# Finding a chosen band gap among crystals of space group Cm that contain tellurium

Using Quantum ESPRESSO 7.5 with PBEsol, candidates among 10 crystals of space group Cm that contain tellurium are calculated one by one until one has a band gap of 0.93 eV, within 0.04 eV.

From previous calculations, the formation energy of each candidate is listed below.

| candidate | formation energy (eV/atom) |
|---|---|
| Zn3PbTe2Se2 | -0.385 |
| Ge3Sn2Te3S2 | -0.233 |
| Hg3PbTe2Se2 | -0.143 |
| Ge2SnTe2Se | -0.199 |
| Cd3PbTe2Se2 | -0.377 |
| ZnCdHg2Te4 | -0.234 |
| MgZnCd4Te6 | -0.442 |
| Cu4SiSnTe6 | -0.042 |
| ZnBeTeS | -0.596 |
| Zn3Sn2Te4Se | -0.220 |

Among crystals of space group Cm that contain tellurium, a higher formation energy mostly goes with a smaller band gap, according to earlier results. The choice follows this.

Run 1 is ZnCdHg2Te4. Result: 0.00 eV. The result is below target. Next comes MgZnCd4Te6, whose formation energy is lower at -0.442 eV/atom, and it gives 0.94 eV. This is the crystal that was looked for, so the search stops here.